The question is which biaxial strain in the (001) plane brings the volume per atom of NiRu3 (Pmmm) to 13.26 Å³, within 0.04 Å³. Calculations with PBE in CP2K 2026.2 answer it. The available settings are limited to -1, 0, +1 and +2 %.

Starting at -1 %, the calculation gives 13.03 Å³. The last result was too low. Given that stretching a crystal usually gives it more volume, 0 % is chosen next. It yields 13.20 Å³. Right direction, too short a step. The next run, at +1 %, gives 13.38 Å³. Result: no suitable setting. The target, 13.26 Å³, is bracketed by 0 % and +1 %, which are adjacent among the available settings. Neither is within tolerance. The nearest value, 13.20 Å³, comes from 0 %. Interpolating linearly gives about +0.3 %.